Crystals that contain magnesium screened for a wanted volume per atom

Which of 10 crystals that contain magnesium has a volume per atom of 10.80 Å³, within 0.60 Å³? We calculated the volume per atom with LDA in VASP 6.6.1, one candidate at a time. Below, the candidates are listed with their known mean atomic mass.

```
candidate             mean atomic mass (u)
LaMgScO4 (I4mm)                         39
BaMg14Ga (Amm2)                         34
Mg3ZnO4 (R-3m)                          25
MgTiB4 (P6/mmm)                         19
Mg2TiO4 (P4_122)                        23
MgSn2O4 (C2/m)                          47
Mg2Sb (antifluorite)                    57
Mg4ZnCdSe6 (P3m1)                       62
MgZnCdO3 (Cm)                           42
MgSn2O5 (Cmcm)                          43
```

Earlier results for crystals that contain magnesium show that those with a higher mean atomic mass mostly have a larger volume per atom. We used this to guide the choice. We began with BaMg14Ga, which gives 23.19 Å³. To lower the result, we chose MgTiB4, whose mean atomic mass is lower (19 u). This gives 8.76 Å³. A straight line through the last two results puts the target at a mean atomic mass of about 21 u. Of the remaining candidates, Mg2TiO4 comes nearest (23 u). It gives 10.39 Å³. The result lies within the tolerance. This crystal is the one sought for a target of 10.80 Å³, found after three runs.